Search over the biaxial strain in the (10-10) plane for a target in-plane stress of Al2GaAsP2 (P3m1)

The question addressed here was at which biaxial strain in the (10-10) plane the in-plane stress of Al2GaAsP2 (P3m1) would equal -2.248 GPa to within 0.400 GPa. It was answered with GFN1-xTB calculations in tblite. The grid of settings comprised -3, -1.5, +1.5 and +3 % only.

The initial setting was +3 %, giving 3.457 GPa. The run so far had given a value that was too high. The next setting, +1.5 %, was taken on the side indicated because more stretching needs more tensile stress. It yielded 1.742 GPa. The straight line through the previous two runs crossed the target at about -2.0 %. At -1.5 %, the setting nearest to this, the value was -2.042 GPa. The value was within the tolerance, and the search was complete after three runs.